**Finding the biaxial strain in the (110) plane at which CoSi2 (fluorite) has the desired mean nearest-neighbour distance**

The task is to find the biaxial strain in the (110) plane that gives CoSi2 (fluorite) a mean nearest-neighbour distance of 2.3029 Å within 0.0005 Å. Each run is an SCAN+rVV10 calculation in VASP. Calculations can only be done at 0, +1, +2 and +3 %.

A first calculation at 0 % returns 2.2928 Å.

So far the value is too low. The next setting follows from the fact that stretching a crystal usually moves its atoms apart, which points to +1 %. Its result is 2.2960 Å.

A straight line through the last two runs reaches the target at about +3.2 %. The nearest available setting is +3 %, which gives 2.3027 Å.

That meets the target within the tolerance, and the search ends there.